## Target mean nearest-neighbour distance among crystals that contain silver

Here I try to find, out of 12 crystals that contain silver, one whose mean nearest-neighbour distance is 2.1362 Å within 0.0300 Å. Each candidate is calculated separately with WC in SIESTA 5.4.2.

The table gives the known mean atomic mass of each candidate.

```
candidate         structure  mean atomic mass (u)
In2Ag9Sn              P-3m1                   110
AgO2                  Fd-3m                    47
AgInTe2               I-42d                   119
AlAgTe2               I-42d                    98
Ag2PtCl6              Fm-3m                    69
Ni2AgSn               F-43m                    86
CuAgPdBi              F-43m                   122
AgW3                   Cmmm                   165
AgW3             Cu3Au type                   165
AgCl               wurtzite                    72
AlAgO3     cubic perovskite                    37
CuAg3I4               P-43m                   112
```

I chose candidates with this in mind: among crystals that contain silver, earlier results show that the mean nearest-neighbour distance is mostly larger where the mean atomic mass is higher.

My first calculation is for AgW3 (Cu3Au type) and gives 2.8160 Å. To bring the value down, I pick Ag2PtCl6, with a lower mean atomic mass (69 u), and get 2.5188 Å. Since the value is above the target, I choose AlAgO3, whose mean atomic mass is lower at 37 u. Its result is 2.1442 Å. This crystal meets the target of 2.1362 Å, which ends the search.